Search among crystals of three elements for a specified minimum direct gap

A crystal with a minimum direct gap of 1.229 eV, within a tolerance of 0.100 eV, is sought among 10 crystals of three elements. Calculations are performed one crystal at a time, with PW91 in GPAW. The geometries were taken from an earlier relaxation with PBE. The table below lists the candidates together with their mean atomic mass, which is available beforehand.

```
candidate         mean atomic mass (u)
MgPb2Br6 (P-3m1)                   102
GaB2As3 (Imm2)                      53
Ga2Ge2O7 (C2/c)                     36
CaCN2 (R-3m)                        20
Zn3SO2 (Cmc2_1)                     43
Li3AsTe4 (I-42m)                    76
SrMg2Bi2 (P-3m1)                   111
ScPO4 (I4_1/amd)                    23
AlBiO3 (C2/m)                       57
Na2ZnO2 (P2_1/c)                    29
```

Among crystals of three elements, a higher mean atomic mass has mostly been found together with a smaller minimum direct gap in earlier results, and the search is guided accordingly.

A first calculation for Na2ZnO2 gave a minimum direct gap of 1.487 eV. To bring the value down, the search moved to a higher mean atomic mass: Zn3SO2, with 43 u, gave 1.234 eV. The target of 1.229 eV is thereby met within the tolerance, and this crystal is identified as the one sought.